## Search over the share of Co replaced by Ni for a target formation energy of Hf3Co2Si3 (Cmcm)

The share of Co replaced by Ni at which the formation energy of Hf3Co2Si3 (Cmcm) reaches -0.84 eV/atom, within 0.01 eV/atom, is sought by calculations with r2SCAN in the unnamed code. No settings other than 0, 25, 50, 75 and 100 % were considered in the runs.

The search is started at 0 %, which gives -0.82 eV/atom. A value that is too high was obtained in the first run, which used the extreme setting. Only one side is therefore left, and 50 % is run next, giving -0.86 eV/atom.

The target is estimated at about 25 % by a straight line through the last two points. A run at 25 %, the nearest available setting, gives -0.84 eV/atom. This result lies within the tolerance, so no further runs are made.